### Finding a target density among crystals of three elements

Target: density equal to 9.611 g/cm³ within 0.300 g/cm³, among 15 crystals of three elements. Method rev-vdW-DF2, code VASP, one candidate per run. The mean atomic mass of each candidate is already known:

| candidate | structure | mean atomic mass (u) |
|---|---|---|
| Mo3As2P | P-62c | 78.1 |
| NiIrSi2 | Pmc2_1 | 76.8 |
| GaB2N3 | P-6m2 | 22.2 |
| TaMoS4 | P-6m2 | 67.5 |
| Mo3AsP2 | P-62c | 70.8 |
| SnPTe3 | C2/m | 106.5 |
| WTeS | R3m | 114.5 |
| AlPN2 | Pmma | 21.5 |
| HfWS4 | C2/m | 81.8 |
| FeNiBr4 | C2/m | 72.4 |
| Ta2Al3Pt | P6_3/mmc | 106.3 |
| Pt2Se3S | P-3m1 | 109.9 |
| PdPtSe2 | R3m | 114.9 |
| AgBS2 | Pmc2_1 | 45.7 |
| AlB2As3 | Fmm2 | 45.6 |

Earlier results for crystals of three elements show that those with a higher mean atomic mass mostly have a higher density. That guides the choice here.

The calculated density of FeNiBr4, the first candidate, is 5.026 g/cm³. The result is too low. PdPtSe2, whose mean atomic mass is 114.9 u and so higher, gives 9.692 g/cm³. PdPtSe2 is on target at 9.692 g/cm³. That took two runs.